Calculations with LDA in VASP were used to determine at which strain along [100] under uniaxial stress the transverse strain of PbGeO3 (Cm) comes to 0.155 %, within 0.020 %. Runs are available at -2, -1, +1 and +2 % and at no other settings, which means the setting in question can only be one of these.

Starting at -1 %, the calculation gives 0.079 %.

It is known that a crystal that is stretched in one direction usually shrinks across it. With the current value too low, this pointed the search toward -2 %, and the run there gave 0.154 %. That is close enough to 0.155 % to fall within the tolerance, and no further runs were needed.